Choice of biaxial strain in the (001) plane for a target mean nearest-neighbour distance of Ba3AlAs3 (Cmce)

For Ba3AlAs3 (Cmce), the biaxial strain in the (001) plane giving a mean nearest-neighbour distance of 2.8273 Å (within 0.0004 Å) is determined by PET-OMAD-S+D3(BJ) calculations in UPET 0.3.1. Runs can be made at 0, +1.5, +3 and +4.5 % and at no other settings.

Starting at 0 %, the result is 2.8034 Å. The value so far is too low. Since stretching a crystal usually moves its atoms apart, the next setting is +1.5 %, which gives 2.8222 Å. Continuing in the same direction, a run at +3 % gives 2.8273 Å. This is within tolerance of the target, 2.8273 Å, and the search ends after three runs.